# The elastic constant C12 across crystals of two elements: a search for a set value

The task is to find which of 9 crystals of two elements has an elastic constant C12 of 266.3 GPa, within 7.0 GPa. The elastic constant C12 is calculated for one candidate at a time with MACE-MPA-0+D3(BJ) in MACE. The volume per atom of each candidate is known from earlier calculations and is listed below.

```
candidate           volume per atom (Å³)
InN (wurtzite)                     15.81
CaS (rock salt)                    22.49
AlP (zinc blende)                  20.13
NbN (I4_1md)                       10.79
InSe (R3m)                         30.19
AlO (I4/mmm)                       12.35
BaO (rock salt)                    21.29
ZnO (zinc blende)                  12.16
AlSb (zinc blende)                 28.93
```

Within crystals of two elements, earlier results associate a larger volume per atom mostly with a lower elastic constant C12, which guides the choice.

1. The first calculation, for InSe, gives 25.4 GPa.
2. Since the value falls short of the target, the search moves to a smaller volume per atom and takes NbN (10.79 Å³). Its result is 265.6 GPa.

The result agrees with the target of 266.3 GPa within the tolerance, and this crystal is therefore the one that was sought.